Screening crystals of space group Pm-3m for a target density

We look among 16 crystals of space group Pm-3m for one with a density of 7.584 g/cm³, within 0.200 g/cm³. The density is calculated for one candidate at a time, with PBE in the unnamed code.

The table lists the mean atomic mass of each candidate, which is already known.

| candidate | mean atomic mass (u) |
|---|---|
| AuMo3Pb | 138.40 |
| Na3CoMo | 44.77 |
| Gd | 157.25 |
| Cu | 63.55 |
| NbBe3As | 38.97 |
| Cu3O2 | 44.53 |
| Be3GeO | 23.13 |
| NbCd3Rh | 106.61 |
| La2O3 | 65.16 |
| Ba3MgCd | 109.74 |
| Ga3InP4 | 55.99 |
| TiPd3Ge | 87.95 |
| Ba3PtC | 123.82 |
| Mo3P5 | 55.34 |
| Na3CuBi | 68.30 |
| Sr3Be4 | 42.70 |

Earlier results for crystals of space group Pm-3m show that a higher mean atomic mass mostly goes with a higher density. This guides the choice. For Be3GeO, the first candidate, the density is 4.002 g/cm³. Since this is too low, a crystal with a higher mean atomic mass is taken next: TiPd3Ge, with a mean atomic mass of 87.95 u, which gives 7.131 g/cm³. Linear estimate: a mean atomic mass of about 97.33 u. Nearest remaining candidate: NbCd3Rh, at 106.61 u. Result: 7.202 g/cm³. Since the value is too low, we try Ba3MgCd. Its mean atomic mass of 109.74 u is higher. The result is 3.136 g/cm³. Ba3MgCd breaks the rule of thumb. Its result lies further from the target. Other factors besides mean atomic mass matter. The search continues. Since the value is too low, we try Gd. Its mean atomic mass of 157.25 u is higher. The result is 7.536 g/cm³. This crystal is the one sought, and the search stops.